The task: find which of 11 films that contain indium reaches a work function of 4.5 eV, within 0.1 eV, calculating one candidate at a time with PBE in VASP.

Known values of mean nearest-neighbour distance from earlier calculations:

```
candidate          crystal structure                     film  mean nearest-neighbour distance (Å)
In5Pd2(001)                        –  13 Å, Pd at the surface                               2.7605
In3Cd2Te5(110)                     –  11 Å, Cd at the surface                               3.0086
SrIn2Pt(001)                    Cmcm                   12.0 Å                               2.8857
Mg5In(10-10)                   P-62m                    4.8 Å                               3.1175
InCuO2(10-10)                   R-3m                    3.9 Å                               1.8721
InP(10-10)                 NiAs type                    6.7 Å                               2.7417
In2Au(001)                         –  14 Å, Au at the surface                               3.0379
InSb2P3(11-20)                 P-6m2                    9.3 Å                               2.5068
InAgSn(11-20)                   P3m1                    5.1 Å                               2.9304
InAu2BiSb2(11-20)                R3m                    9.3 Å                               2.7906
In2SbP(11-20)                   R-3m                    8.0 Å                               2.7537
```

Among films that contain indium, a larger mean nearest-neighbour distance mostly goes with lower values of work function, according to earlier results. The search uses this. The first result, for SrIn2Pt(001), is 3.8 eV. Too low. Moving to a smaller mean nearest-neighbour distance, the next candidate is InSb2P3(11-20) (2.5068 Å), which yields 4.5 eV. Being close enough to 4.5 eV, this crystal ends the search.